Using PET-OMAD-S in UPET 0.3.1, I searched for the biaxial strain in the (0001) plane at which AlGa (R-3m) has a volume per atom of 16.29 Å³, to within 0.02 Å³. The available runs cover -3, -2, -1 and 0 % and nothing in between.

I start at -1 % and get 16.54 Å³. At this point the value was too high, and it is known that stretching a crystal usually gives it more volume. Following that, I tried -2 %, which gave 16.42 Å³. Drawing a straight line through the last two results puts the target at about -3.1 %. At -3 %, the nearest setting I can use, the result is 16.28 Å³. That is within the tolerance, so I ended the search here after three runs.